## Tuning the band gap of Li2CN2 (I4/mmm) by pressure

To determine the pressure that gives Li2CN2 (I4/mmm) a band gap of 3.70 eV (within 0.01 eV), I performed calculations with PBEsol in VASP. The available data are limited to the settings 0, 3, 6 and 9 GPa.

The first run, at 6 GPa, gives 3.74 eV.

Being above the target, this result calls for a second run to establish the direction. At 3 GPa I obtain 3.69 eV.

The result falls within the tolerance, and two runs were enough to reach it.